Calculations with GFN1-xTB in tblite 0.8.0 are used to determine the biaxial strain in the (0001) plane at which AlInAsP (P3m1) attains a mean nearest-neighbour distance of 2.4022 Å, to within 0.0020 Å. The calculations, however, can be carried out only at the settings -1.2, 0, +1.2 and +2.4 %, and the answer must therefore be sought among these values.

The first run, at 0 %, gives 2.4113 Å.

It is known that stretching a crystal usually moves its atoms apart. With the current value too high, this fixes the side on which the search must continue, and the run with −1.2 % returned 2.4010 Å.

This meets the target 2.4022 Å within the tolerance, which concludes the search after two runs.